Among crystals that contain carbon, one crystal with the wanted bulk modulus

Calculations with PET-MAD-S 1.6 in UPET 0.3.1 are used to identify which of 12 crystals that contain carbon reaches a bulk modulus of 58.60 GPa, within 7.00 GPa. The candidates are treated one at a time. Previous calculations have established the formation energy of all the candidates, which are summarised in the table below.

```
candidate           formation energy (eV/atom)
Nb2VC3 (Immm)                          -0.6252
HfVCN (R3m)                            -1.2167
LuAl3C3 (P6_3/mmc)                     -0.5092
GeSn4C (Cm)                             0.4236
Si5SnC6 (Pm)                           -0.0813
HfTi4NbC6 (P3m1)                       -0.9990
Ge7C (P-43m)                            0.2894
Nb3W3C5 (Cm)                           -0.3086
Ta3NbC4 (Pmmm)                         -0.7276
SiC (wurtzite)                         -0.3315
ZrWC (Pm)                               0.0470
VGaC2 (R3m)                             0.2625
```

Earlier results for crystals that contain carbon show that those with a higher formation energy mostly have a lower bulk modulus, and this guides the choice among the candidates. For Nb2VC3, the first crystal examined, the result is 253.01 GPa. With the value above the target, Ge7C is chosen for its higher formation energy of 0.2894 eV/atom. Its result is 81.45 GPa. A linear estimate from the last two results gives a formation energy of about 0.4112 eV/atom. GeSn4C is nearest among those left. Its formation energy is 0.4236 eV/atom, and it gives 58.88 GPa. This crystal is therefore the one sought, and the search ends here.